# Searching crystals that contain sulfur for a chosen minimum direct gap

Which of 11 crystals that contain sulfur has a minimum direct gap of 2.30 eV, within 0.09 eV? The minimum direct gap is calculated with r2SCAN in VASP 6.6.1, one candidate at a time.

Earlier calculations already give the formation energy of each candidate. The table below lists them.

| candidate | structure | formation energy (eV/atom) |
|---|---|---|
| Ca3Zn2CdSe3S3 | P31m | -1.439 |
| Cd3Hg3SeS5 | P3m1 | -0.486 |
| LaLuS3 | C2/m | -2.298 |
| Be3CdTe2S2 | Cmm2 | -0.638 |
| Cd5HgS6 | Cm | -0.694 |
| YAgS2 | P3m1 | -1.574 |
| PtSnSeS3 | Ima2 | -0.471 |
| MgCd3SeS3 | R3m | -0.985 |
| SrS2 | I4/mmm | -1.529 |
| ZnCu2SnSe3S | P1 | -0.502 |
| MgZn2S3 | P-3m1 | -0.996 |

Among crystals that contain sulfur, a higher formation energy usually goes with a smaller minimum direct gap. The search uses this as a guide.

The search opens with MgCd3SeS3. Its minimum direct gap is 1.91 eV. The result falls short. We turn to a crystal with a lower formation energy: Ca3Zn2CdSe3S3, at -1.439 eV/atom. Its result is 2.04 eV. The result is too low. The next pick is YAgS2, with a lower formation energy of -1.574 eV/atom. It returns 2.69 eV. Following a straight line through the last two points leads to a formation energy of about -1.493 eV/atom. Among the remaining crystals, SrS2 is closest, at -1.529 eV/atom. It yields 2.08 eV. What the search needed was a crystal with a formation energy between -1.574 eV/atom and -1.529 eV/atom. Both the results so far and the rule guiding the search point to that range. Among the candidates not yet tried, none lies inside it. SrS2 came nearest, with 2.08 eV.